### Finding the strain along [001] under uniaxial stress that gives MgCu2 (cubic Laves) a chosen volume per atom

This section determines the strain along [001] under uniaxial stress that brings the volume per atom of MgCu2 (cubic Laves) to 14.112 Å³ within 0.010 Å³. The calculations use r2SCAN in the unnamed code. The setting must come from the list 0, +1.5, +3 and +4.5 %, as these are the only values at which a run is possible.

The first run, at 0 %, gives 14.050 Å³. The value so far is too low. Since stretching a crystal usually gives it more volume, the next run moves to +3 %, which gives 14.176 Å³.

Drawing a straight line through the last two results, we expect the target at about +1.5 %. The nearest setting we can use is +1.5 %, which yields 14.112 Å³. The result is close enough to the target of 14.112 Å³, so no further run is needed.